Question: which share of Te replaced by S gives AlSiTe (R-3m) a density of 2.208 g/cm³, to within 0.070 g/cm³? Runs with the unnamed plane-wave code at the r2SCAN+rVV10 level settle it. Runs are available only at 0, 25, 50, 75 and 100 %.

At 25 %, the starting value is 3.394 g/cm³.

The value is too high. With only one point, the direction is unclear, so we try 75 %, which gives 2.659 g/cm³.

The last step went the right way but not far enough, so the next run is at 100 %. It gives 2.250 g/cm³.

This lies close enough to the target of 2.208 g/cm³, and the search is complete after three runs.